### The minimum direct gap of crystals that contain magnesium: looking for a match

Here we ask which of 11 crystals that contain magnesium comes within 0.07 eV of a minimum direct gap of 1.01 eV. Calculations with PBEsol in GPAW 26.7.0 are run for one candidate after another. The mean atomic mass of the candidates is already available and is listed here.

| candidate | structure | mean atomic mass (u) |
|---|---|---|
| MgZn5O6 | Cm | 37.3 |
| SrMgTi2O6 | Fm-3m | 30.4 |
| Mg3Ag2Se4 | P-43m | 67.2 |
| MgZnCdO3 | Cm | 41.7 |
| MgZn5O6 | C2 | 37.3 |
| Mg3Sb2 | Pn-3m | 63.3 |
| Y2MgSe4 | spinel | 74.0 |
| MgHfAl2O6 | P4/mmm | 35.3 |
| MgBe3Te4 | P-43m | 70.2 |
| MgCdTeS | R3m | 74.1 |
| NaLaMg4Sb4 | P2/m | 74.6 |

Among crystals that contain magnesium, a higher mean atomic mass usually goes with a smaller minimum direct gap, according to earlier results. This helps us decide which candidate to try next.

The first candidate is Mg3Ag2Se4, and its minimum direct gap comes out at 0.69 eV.

Too low. The next candidate should have a lower mean atomic mass, so we pick Mg3Sb2, with 63.3 u, and get 0.47 eV.

Mg3Sb2 did not behave as the rule of thumb suggested: its result moved away from the target. So the mean atomic mass is not the whole story, and we keep searching. We are too low, which points to a crystal with a lower mean atomic mass. With 41.7 u, MgZnCdO3 fits, and it gives 0.80 eV.

The value lies below the target, so we turn to MgZn5O6 (Cm), whose mean atomic mass of 37.3 u is lower. It comes out at 1.05 eV.

This is the crystal that meets the target, found after four runs.